## The strain along [0001] under uniaxial stress required for a chosen mean nearest-neighbour distance in Si7GeC8 (P3m1)

The problem is to find the strain along [0001] under uniaxial stress at which the mean nearest-neighbour distance of Si7GeC8 (P3m1) reaches 1.896 Å, within 0.001 Å. Calculations with PET-OMAD-S in UPET are used to answer it. The search is restricted to the settings at which runs can be performed, namely -1.5, -0.75, 0, +0.75 and +1.5 %.

We begin at -1.5 %, which yields 1.877 Å. We know from physics that stretching a crystal usually moves its atoms apart. With the present value too low, the appropriate next setting is 0 %, and the calculation there gives 1.893 Å.

The change was in the right sense but too small. The next run is therefore made further on, at +0.75 %, and gives 1.896 Å. This agrees with the target within the tolerance, and the search concludes.